This section searches for the biaxial strain in the (001) plane that gives Ba2VSbO6 (Fm-3m) a density of 6.535 g/cm³, within 0.010 g/cm³, using PET-OMat-S in UPET. In this workflow the setting can take the values -1.2, 0, +1.2 and +2.4 % and nothing in between.

At +2.4 %, the first calculation gives 6.320 g/cm³. The next run uses 0 %. It was chosen because the value so far is too low and because stretching a crystal usually lowers its density. The result is 6.501 g/cm³.

We moved in the right direction but are not there yet. Going further, to -1.2 %, gives 6.535 g/cm³. That is close enough to 6.535 g/cm³ to fall within the tolerance, and the search stops after three runs.

Here is the full list of runs, kept in the same order as they were made.

| strain (%) | density (g/cm³) |
|---|---|
| 2.4 | 6.320 |
| 0 | 6.501 |
| -1.2 | 6.535 |